Target: a lattice parameter b of 4.6023 Å for OsB2 (Pmmn), within 0.0030 Å. Setting to vary: pressure. Each value is calculated with SevenNet-0 in SevenNet. The available settings are 0, 4, 8 and 12 GPa. No other values can be run.

The search begins at 12 GPa, where the value is 4.5932 Å.
The value so far is too low. Since pressure usually shortens the lattice parameters, the next setting is 8 GPa. It gives 4.6030 Å.
That is close enough to 4.6023 Å. We stop here.